There are 8 sheets that contain cobalt to choose from, and the one wanted has a net spin moment per atom of 0.599 μB, to within 0.010 μB. Its net spin moment per atom is found by calculations with rev-vdW-DF2 in VASP 6.6.1, done for one candidate after another.

The table below lists the density of states near the Fermi level of each candidate, taken from earlier calculations.

| candidate | form | DOS within 0.2 eV of the Fermi level (states/eV per atom) |
|---|---|---|
| CoSb2Te4 | single layer | 0.431 |
| CoH2O2 | 4 layers | 0.901 |
| CoNiI4 | 2 layers | 0.693 |
| CoI2 | turned 180°, I over I | 0.805 |
| CoBi2Se4 | single layer | 0.357 |
| CoMoSe2S2 | single layer | 0.593 |
| CoO2 | turned 180°, O over O | 0.837 |
| CoSnCl6 | single layer | 0.827 |

The choice of candidates was guided by a trend seen in earlier results for sheets that contain cobalt: those with a higher density of states near the Fermi level mostly have a larger net spin moment per atom.

The search starts with CoBi2Se4, which gives 0.143 μB.

The result lies below the target, so CoH2O2 is tried next, as its density of states near the Fermi level is higher (0.901 states/eV per atom). It gives 0.600 μB.

With this value inside the tolerance, this crystal is the one that was looked for.